# Finding the strain along [0001] under uniaxial stress that gives ZnCd7Te4S4 (R3m) a chosen volume per atom

At what strain along [0001] under uniaxial stress does the volume per atom of ZnCd7Te4S4 (R3m) reach 28.735 Å³, within 0.020 Å³? Calculations with PBEsol in VASP answer this. Runs are possible only at 0, +1, +2 and +3 %.

At +3 %, the result is 28.841 Å³. Current value: too high. Because stretching a crystal usually gives it more volume, we move to +1 %. Result: 28.634 Å³. The linear estimate from the last two runs is about +2.0 %. We take +2 %, the nearest available, and obtain 28.737 Å³. The target is met at +2 %, with 28.737 Å³. That took three runs in total.